This entry records the search for a crystal, among 13 crystals of space group R3c that contain oxygen, with an elastic constant C44 of 45.08 GPa, within 2.00 GPa. The elastic constant C44 is calculated with SevenNet-0 in SevenNet 0.13.0, one candidate at a time. For each candidate, the mean nearest-neighbour distance is available from earlier work and appears in the table below.

```
candidate  mean nearest-neighbour distance (Å)
Ag3AsO3                                  2.007
GdGaO3                                   2.038
ZrFeO3                                   2.078
CrFeO3                                   1.981
ZrMnO3                                   2.087
ScAlO3                                   1.925
ZnSnO3                                   2.036
CdSnO3                                   2.114
HfZnO3                                   2.030
ZnSiO3                                   1.833
ZrCoO3                                   2.070
ScInO3                                   2.099
AlInO3                                   1.948
```

Among crystals of space group R3c that contain oxygen, earlier results indicate that a larger mean nearest-neighbour distance mostly goes with a lower elastic constant C44. The choice of candidates follows this trend. For the first candidate, CrFeO3, the calculation yields 70.21 GPa. That is too high, so the next candidate has a larger mean nearest-neighbour distance: ZrFeO3, at 2.078 Å. It gives 45.60 GPa. The result is within the tolerance, and the search ends with this crystal.